# The minimum direct gap of single layers: a search for a target value

Among 12 single layers, we look for a minimum direct gap of 2.350 eV. Anything within 0.060 eV will do. The minimum direct gap comes from r2SCAN+rVV10 calculations in the unnamed code, done for one candidate after another.

From earlier calculations, we have the following values of mean nearest-neighbour distance.

| candidate | mean nearest-neighbour distance (Å) |
|---|---|
| Pt2Sn3S10 | 2.47 |
| GeSb2Te2S2 | 2.78 |
| ZnGeSn2O4 | 2.00 |
| HfS2 | 2.54 |
| Mo2Te3S | 2.56 |
| SnPb3O4 | 2.24 |
| Pb2SeS | 2.72 |
| GeSnBi4Te8 | 3.04 |
| GaIn5S6 | 2.47 |
| Hf4BrN4Cl3 | 2.29 |
| BiSbTe3 | 3.05 |
| WTe2 | 2.72 |

We can use a trend seen in single layers. Those with a larger mean nearest-neighbour distance mostly have a smaller minimum direct gap. Candidate one is BiSbTe3, with a result of 1.206 eV. Since the value is too low, a crystal with a smaller mean nearest-neighbour distance is chosen next. This is HfS2, with 2.54 Å, and it gives 2.397 eV. So this is the crystal that matches the target of 2.350 eV. The search ends.